Calculations with PBE+D3(BJ) in VASP were made to find at which biaxial strain in the (001) plane the volume per atom of MgZn2Sn3O6 (Pm) would come to 15.454 Å³, with a tolerance of 0.010 Å³. No settings other than -1.5, -1, -0.5 and 0 % could be used for the runs.

A first run was made at 0 %. It gave 15.655 Å³. So far the result had been too high. It is known that stretching a crystal usually gives it more volume. The search therefore moved to −0.5 %, and this gave 15.564 Å³.

The last two runs, joined by a straight line, pointed to about −1.10 %. The next run was therefore made at −1 %, the nearest setting available, and gave 15.449 Å³. With this value inside the tolerance, the search was complete after three runs.